Calculations with MACE-MPA-0 in MACE are made one candidate at a time to find which of 11 crystals of space group R3m has a maximum zone-centre phonon frequency without LO shift of 460 cm⁻¹, within 20 cm⁻¹. For every candidate, the mean atomic mass is known in advance, as listed here.

| candidate | mean atomic mass (u) |
|---|---|
| TiWSiC | 68.0 |
| NaAgIBr | 84.4 |
| HgZnTe2 | 130.3 |
| K2RuBr3Cl3 | 58.4 |
| SnPbTeS | 121.4 |
| CaRu2PbO6 | 54.5 |
| MgSiN2 | 20.1 |
| Al2Ga5As5P2 | 59.9 |
| Mg4Se3S | 45.8 |
| AlB3P2N2 | 18.7 |
| MgAlGa3CdS8 | 45.0 |

In earlier results for crystals of space group R3m, the maximum zone-centre phonon frequency without LO shift is mostly lower when the mean atomic mass is higher. This relation is used to select the next candidate.

The calculation for Mg4Se3S, chosen first, gives a maximum zone-centre phonon frequency without LO shift of 362 cm⁻¹. Too low. Moving to a lower mean atomic mass, the next candidate is MgAlGa3CdS8 (45.0 u), with a result of 380 cm⁻¹. The value lies below the target, so MgSiN2, whose mean atomic mass is lower at 20.1 u, is calculated next. It gives 1026 cm⁻¹. The search ends without a match. From the results so far and the rule that guided the search, the wanted crystal should have a mean atomic mass between 20.1 u and 45.0 u, but none of the untried candidates lies in that interval. The closest result was that of MgAlGa3CdS8, at 380 cm⁻¹.